**The in-plane stress of Ga3InSb4 (P3m1) as a function of the biaxial strain in the (0001) plane**

The question here is at which biaxial strain in the (0001) plane the in-plane stress of Ga3InSb4 (P3m1) comes to 1.419 GPa, to within 0.300 GPa. Calculations with PBEsol in ABINIT are used to find it. We are restricted here to a fixed set of settings, namely -3, -1.5, +1.5 and +3 %.

Our starting point is -1.5 %. There the result is -1.673 GPa. The result is too low. Physics helps with the next choice here: more stretching needs more tensile stress. Following this, we move to +3 %, which gives 2.852 GPa. A straight line through the last two runs reaches the target at about +1.6 %. The nearest setting available is +1.5 %, which gives 1.501 GPa. That lies close enough to the target of 1.419 GPa, and the search is complete after three runs.